Among 13 crystals that contain gallium, one with a formation energy of -0.774 eV/atom within 0.040 eV/atom is sought. PBE calculations in VASP treat one candidate at a time.

The candidates and their mean atomic masses, known in advance:

```
candidate            mean atomic mass (u)
Al2Ga2CoAu (R-3m)                      75
Ga3InP4 (P-43m)                        56
TaGaGeC (P3m1)                         84
Nb2GaNi3 (P6_3/mmc)                    72
V4GaNi4Si3 (P-43m)                     49
Sc3GaIn2N6 (C2/m)                      43
AlGaIn2As4 (Pm)                        78
Y2GaBBi4 (P3m1)                       137
YAl2GaO6 (R32)                         31
GaCo4Bi (P-6m2)                        86
BaGa9Ni2 (P6/mmm)                      74
Ga3AlN4 (P-43m)                        37
Ga5Sb2As3 (Cm)                         82
```

Earlier results for crystals that contain gallium show that those with a higher mean atomic mass mostly have a higher formation energy. This trend guides the choice of candidates, and it applies only to crystals that contain gallium. The search begins with YAl2GaO6, whose formation energy comes out at -2.752 eV/atom. Too low: the search moves to a higher mean atomic mass, choosing GaCo4Bi (86 u). The result is 0.289 eV/atom. Linear estimate: a mean atomic mass of about 67 u. The nearest remaining candidate, Nb2GaNi3 (72 u), gives -0.303 eV/atom. The last two results, joined by a straight line, point to a mean atomic mass of about 61 u. Of the remaining crystals, Ga3InP4 (56 u) is nearest, with -0.355 eV/atom. This is too high, so a crystal with a lower mean atomic mass is next: Sc3GaIn2N6, with 43 u. It gives -0.775 eV/atom. With this result the crystal meets the target of -0.774 eV/atom, after five runs in all.